To find where the mean nearest-neighbour distance of SrSe (rock salt) equals 3.060 Å within 0.004 Å, we vary the pressure and calculate each setting with optB88-vdW in SIESTA. We compute this quantity only at 0, 1, 2 and 4 GPa.

The first run, at 0 GPa, gives 3.138 Å. So far the value is too high. The known trend that pressure usually brings the atoms closer together points toward 1 GPa, and the run there produces 3.115 Å. A linear estimate from the last two runs puts the target near 3.4 GPa, so we run at 4 GPa, the closest available setting, and obtain 3.059 Å. With this value inside the tolerance around the target of 3.060 Å, the search concludes.

For reference, the table below gives each run in chronological order.

| pressure (GPa) | mean nearest-neighbour distance (Å) |
|---|---|
| 0 | 3.138 |
| 1 | 3.115 |
| 4 | 3.059 |